We searched 13 films that contain bromine for one with an electron affinity of 3.76 eV (within 0.10 eV). Candidates were calculated one after another with HSE06@PBE in GPAW. Structure relaxation had been done in advance, with r2SCAN. From earlier calculations we had the following values of band gap for the candidates.

| candidate | crystal structure | film | band gap (eV) |
|---|---|---|---|
| CsGeBr2Cl(010) | Cm | 4.0 Å | 4.3 |
| Cs2IBr(110) | P4/mmm | 15.5 Å | 4.6 |
| KBrO3(11-20) | R3m | 8.9 Å | 5.7 |
| Rb2SnBr6(111) | Fm-3m | 18.4 Å | 2.5 |
| K2PtBr6(111) | Fm-3m | 17.3 Å | 2.2 |
| PbHBrO(100) | Pnma | 7.3 Å | 3.9 |
| Ca2BrN(11-20) | R-3m | 7.3 Å | 2.1 |
| Si2Ge2Br(0001) | – | 13 Å, H-capped, Br at the surface | 1.1 |
| CaBrCl(110) | P2/m | 14.2 Å | 5.9 |
| NaBrO3(001) | P2_13 | 13.3 Å | 6.2 |
| Cs2PtBr6(110) | Fm-3m | 11.3 Å | 2.4 |
| KAgBr2(10-10) | P-3m1 | 3.7 Å | 3.6 |
| Cs2SnBr6(111) | Fm-3m | 6.2 Å | 2.9 |

Earlier results for films that contain bromine showed that those with a larger band gap mostly have a smaller electron affinity. This guided the choice of candidates.

A first calculation for K2PtBr6(111) gave 4.80 eV. The value was above the target. We moved to a larger band gap and took KAgBr2(10-10) (3.6 eV), which gave 2.72 eV. Joining the last two results by a straight line gave a band gap of about 2.9 eV. We took Cs2SnBr6(111), the nearest remaining candidate at 2.9 eV, and got 4.18 eV. No crystal was found. The rule used for the search, together with the results up to that point, placed the required band gap between 2.9 eV and 3.6 eV. None of the remaining candidates had a value there. Of the crystals computed, Cs2SnBr6(111) came closest, with 4.18 eV.